We determine the biaxial strain in the (100) plane at which W2SeS3 (Cm) has a mean nearest-neighbour distance of 2.4391 Å. The tolerance is 0.0010 Å. Calculations use PBE+D3(BJ) as implemented in the unnamed plane-wave code. Calculations are available only at -2, -1, 0, +1 and +2 %.

The first run, at +1 %, gives 2.4333 Å. The result to date is too low. The next step follows from the fact that stretching a crystal usually moves its atoms apart. Setting +2 % gives 2.4398 Å. This agrees with the target within the tolerance, and the search ends.